**Choosing the biaxial strain in the (0001) plane that gives Pt (hcp) a wanted volume per atom**

Using EAM in LAMMPS 22 Jul 2025, we look for the biaxial strain in the (0001) plane that brings the volume per atom of Pt (hcp) to 15.198 Å³, within 0.020 Å³. Keep in mind, though, that runs are possible at 0, +1.5, +3 and +4.5 % and nowhere in between.

Our opening run at 0 % yields 15.074 Å³. What we have so far is too low. Physics helps here: stretching a crystal usually gives it more volume. Following that, the next setting is +3 %, and it gives 15.346 Å³. A straight line through the last two runs reaches the target at about +1.4 %. The nearest setting we can use is +1.5 %, and it gives 15.188 Å³. That is within the tolerance of the target, so the search stops here.